Calculations with r2SCAN in the unnamed code are used to track down the strain along [0001] under uniaxial stress at which the mean nearest-neighbour distance of HfTiCN (R3m) comes to 2.2148 Å, allowing a margin of 0.0009 Å. Because runs can only be performed at -1.5, 0, +1.5 and +3 %, the question comes down to choosing among these settings.

To begin with, a run at 0 % gives 2.2025 Å.

It is known that stretching a crystal usually moves its atoms apart. Since the value found so far is too low, the search shifts accordingly to +3 %, where the result is 2.2142 Å.

That is within the tolerance, so the search ends there, after two runs.